Identification of a crystal with a specified longitudinal speed of sound among crystals that contain copper

This section describes a search among 11 crystals that contain copper for a longitudinal speed of sound of 4.301 km/s, with a tolerance of 0.050 km/s. Calculations are performed with PET-OMat-S in UPET 0.3.1, one candidate at a time. The following table lists the mean nearest-neighbour distance of every candidate, as known from earlier calculations.

```
candidate            mean nearest-neighbour distance (Å)
CoCu2 (C2/m)                                       2.479
CuAg2Rh (Cmmm)                                     2.747
Al2Co2Cu (R-3m)                                    2.456
TiNb2Cu6Pt (P4mm)                                  2.606
NaCu2 (cubic Laves)                                2.699
Cu2RhIr (P3m1)                                     2.605
AlCuRh (P3m1)                                      2.535
GaCuSeS (Cc)                                       2.340
GaCuS2 (P4/mmm)                                    2.494
HfTiCuSb3 (Pmm2)                                   2.844
FeNi3CuPt3 (P-4m2)                                 2.586
```

In earlier results for crystals that contain copper, the longitudinal speed of sound is mostly lower when the mean nearest-neighbour distance is larger. The selection of candidates is based on this.

For CoCu2, the first candidate, the calculated longitudinal speed of sound is 5.167 km/s. The last result exceeds the target. A candidate with a larger mean nearest-neighbour distance is therefore calculated: NaCu2 (2.699 Å), which yields 4.268 km/s. The search ends here, since this crystal reaches the target of 4.301 km/s within the tolerance after two runs.